The task is to determine the pressure that brings the lattice parameter c of WTeS (R3m) to 19.288 Å, allowing a deviation of 0.040 Å. Each run is a vdW-DF-cx calculation in SIESTA. Consider only 0, 1, 2 and 4 GPa, since runs at any other setting are not possible here.

A first calculation at 0 GPa gives 19.626 Å. The value so far is too high. Since pressure usually shortens the lattice parameters, the next setting is 2 GPa. It gives 19.206 Å. The results at 0 GPa and 2 GPa bracket the target. A run at 1 GPa follows and gives 19.396 Å. Result. Between 1 GPa and 2 GPa there is no further setting, and the target 19.288 Å lies between their results. Neither is within the tolerance. The best available choice is 2 GPa, which gives 19.206 Å. Interpolating linearly, the target corresponds to about 1.6 GPa.

All runs are tabulated below in the order performed.

```json
[
  {"pressure (GPa)": 0, "c (Å)": 19.626},
  {"pressure (GPa)": 2, "c (Å)": 19.206},
  {"pressure (GPa)": 1, "c (Å)": 19.396}
]
```